Screening crystals with the zinc-blende structure by minimum direct gap

The task was to find, among 9 crystals with the zinc-blende structure, one whose minimum direct gap was 5.161 eV within 0.200 eV. Candidates were calculated one at a time with SCAN in GPAW 26.7.0. Before these calculations, the crystal structures were relaxed with PBEsol.

The mean atomic mass was already known for each candidate and is listed below.

| candidate | mean atomic mass (u) |
|---|---|
| BAs | 42.9 |
| AlP | 29.0 |
| BSb | 66.3 |
| BN | 12.4 |
| ZnO | 40.7 |
| GaP | 50.3 |
| AlN | 20.5 |
| GaN | 41.9 |
| GaAs | 72.3 |

For crystals with the zinc-blende structure, a higher mean atomic mass had mostly come with a smaller minimum direct gap in earlier results, so the search followed that trend.

1. The first candidate was ZnO, with a minimum direct gap of 1.063 eV.
2. This was too low, so the next candidate had a lower mean atomic mass: BN, at 12.4 u. It gave 9.528 eV.
3. From a straight line through the two latest results, the target lay near a mean atomic mass of 27.0 u. We took AlP, at 29.0 u, and obtained 3.930 eV.
4. Following a straight line through the last two points to a mean atomic mass of about 25.3 u, we chose AlN (20.5 u). The result was 4.841 eV.

The results from four runs and the search rule narrowed the mean atomic mass of the wanted crystal to between 12.4 u and 20.5 u. No untried candidate fell inside those bounds, so the search ended without a find. The closest value obtained was 4.841 eV, for AlN.